The target is an in-plane stress of -2.776 GPa for Ti2PbC (P6_3/mmc). A deviation of up to 0.500 GPa is acceptable. We change the biaxial strain in the (0001) plane and calculate with PBEsol in GPAW. Keep in mind that only a few settings are available. They are -1.5, -0.75, +0.75 and +1.5 %.

We begin at -1.5 %. The first run gives -5.123 GPa.

The current value is too low. Here the physics helps, since more stretching needs more tensile stress. The next setting is therefore -0.75 %. It gives -2.492 GPa. The result is close enough to the target of -2.776 GPa. We can stop the search now.